## Search over pressure for a target density of states near the Fermi level in Fe2BiP (P-6m2)

At which pressure does the density of states near the Fermi level of Fe2BiP (P-6m2) come to 1.08 states/eV per atom, within 0.01 states/eV per atom? We answer this with PBE runs in VASP. We can run the calculations only at 0, 2.5, 5 and 7.5 GPa.

First run at 0 GPa: 1.21 states/eV per atom. The value from the first run, at an end of the range, is too high. The search therefore continues on the remaining side with 2.5 GPa, and the result is 1.14 states/eV per atom. From the last two runs a straight line gives roughly 4.6 GPa. We take 5 GPa as the nearest setting. Result: 1.08 states/eV per atom. The value is close enough to 1.08 states/eV per atom, so the search closes after three runs.